The target is a minimum direct gap of 2.9 eV, with a tolerance of 0.1 eV. There are 10 crystals that contain germanium to choose from. Each minimum direct gap comes from a rev-vdW-DF2 calculation in CP2K. Earlier calculations give the volume per atom for every candidate. They are listed here.

| candidate | structure | volume per atom (Å³) |
|---|---|---|
| Ge2SeS | Pmc2_1 | 23.1 |
| GeO2 | P6_422 | 16.7 |
| SiGe3C4 | P3m1 | 16.6 |
| CsGeBr3 | cubic perovskite | 34.4 |
| SrAlGeH | P3m1 | 19.7 |
| Si3Ge | Imm2 | 21.1 |
| Si3Ge7 | R3m | 22.9 |
| Ge3SnTe2Se2 | Pm | 28.2 |
| GeBiSbS4 | R3m | 24.2 |
| Si2GeO6 | C2 | 12.7 |

Among crystals that contain germanium, a larger volume per atom usually goes with a smaller minimum direct gap. The search uses this to pick the next candidate.

The first crystal tried is GeBiSbS4, with a minimum direct gap of 0.4 eV.

The result is below the target. The next candidate should have a smaller volume per atom. That is Si2GeO6, at 12.7 Å³, which gives 4.6 eV.

The linear estimate for the volume per atom is about 17.4 Å³. Of the remaining crystals, GeO2 is closest, at 16.7 Å³. The value is 2.9 eV.

The search is complete after three runs. This crystal meets the target.